The target is a minimum direct gap of 3.50 eV, with a tolerance of 0.10 eV. There are 13 crystals that contain germanium to choose from. We calculate them one at a time, with AM05 in SIESTA.

For each candidate, the formation energy has been calculated before. These values are collected below.

\begin{tabular}{lr}
\hline
candidate & formation energy (eV/atom) \\
\hline
ZrSi2GeO8 (Cmm2) & -2.435 \\
Zr3SiGe2N8 (Pm) & -0.955 \\
GeSnO4 (P-42\_1m) & -1.591 \\
Ag4SiGeS6 (P1) & -0.318 \\
Hf3GeO8 (R3m) & -2.842 \\
SiGeO4 (P-42\_1m) & -2.176 \\
TiNiGe (half-Heusler) & -0.689 \\
Sc2GeTe3Se (Imm2) & -0.912 \\
Mg2SiGeO6 (R3) & -2.353 \\
HfGeSn2O8 (Cm) & -1.933 \\
Si14GeSn (P-42m) & 0.040 \\
SiGe (R3m) & 0.018 \\
GeSnO4 (Pnc2) & -1.543 \\
\hline
\end{tabular}

Earlier work on crystals that contain germanium gives us a hint. If the formation energy is higher, the minimum direct gap is mostly smaller. We follow this hint when choosing. First we calculate Hf3GeO8. The result is 5.11 eV. The target is lower than this. We move to a crystal with a higher formation energy. That is GeSnO4 (P-42_1m), at -1.591 eV/atom. The result is 0.34 eV. A straight line through the last two results puts the target at a formation energy of about -2.420 eV/atom. Of the remaining candidates, ZrSi2GeO8 comes nearest (-2.435 eV/atom), and it gives 2.08 eV. This search ends without finding the wanted crystal. The results so far narrow the formation energy down to a range. The search rule narrows it in the same way. That range runs from -2.842 eV/atom to -2.435 eV/atom. No untried candidate has a formation energy inside it. The closest we came was ZrSi2GeO8, at 2.08 eV.